The aim is to find the biaxial strain in the (11-20) plane at which MgZn2Te3 (P3m1) has a volume per atom of 30.6 Å³ to within 0.1 Å³, using PET-OMat-S in UPET 0.3.1. We can carry out calculations at -1.6, -0.8, 0, +0.8 and +1.6 %, and at no other settings.

The first run, at 0 %, gives 31.2 Å³. Stretching a crystal usually gives it more volume, as is well established. With the value too high, the search moves to -1.6 % and obtains 30.6 Å³. That is within the tolerance of the target, so the search stops here.